The aim is to find, by calculation with SevenNet-l3i5 in SevenNet 0.13.0, the biaxial strain in the (001) plane for which the volume per atom of IrMoO5 (Amm2) equals 13.2 Å³ within 0.1 Å³. Calculations are available at -1.5, 0, +1.5 and +3 % and at no other settings.

We begin at +3 %, where the calculation yields 13.9 Å³. It is known that stretching a crystal usually gives it more volume. Given a value that is too high, the search turns to 0 %, where the result is 13.4 Å³. A linear estimate from the last two results puts the target near -1.2 %. The closest setting that can be used is -1.5 %, where the result is 13.1 Å³. Here the result agrees with the target of 13.2 Å³ to within the tolerance, and the search closes after three runs.